The aim was to identify, among 10 crystals of two elements, a crystal whose mean nearest-neighbour distance equals 2.899 Å to within 0.040 Å. Calculations at the PBEsol level were run with the unnamed plane-wave code for one candidate at a time. The table below gives the previously known mean atomic mass of each candidate.

\begin{tabular}{lr}
\hline
candidate & mean atomic mass (u) \\
\hline
NiPt2 (I4/mmm) & 149.62 \\
RuW (Cmmm) & 142.45 \\
Ir3Ru4 (R-3m) & 140.13 \\
MoP (P6\_3/mmc) & 63.46 \\
SiO2 (Pbca) & 20.03 \\
HfTe (NiAs type) & 153.05 \\
Li3Au (Fm-3m) & 54.45 \\
Be3Ni (Cu3Au type) & 21.43 \\
NbAu2 (I4/mmm) & 162.28 \\
NiO (P4\_2/mmc) & 37.35 \\
\hline
\end{tabular}

For crystals of two elements, it was found earlier that the mean nearest-neighbour distance is mostly larger where the mean atomic mass is higher. This trend is used in selecting candidates. The first candidate was SiO2, for which a mean nearest-neighbour distance of 1.759 Å was obtained. Since the last result was too low, a candidate with a higher mean atomic mass was taken. For HfTe (153.05 u), 2.877 Å was obtained. This crystal meets the tolerance and is recorded as the result of the search, which required two runs.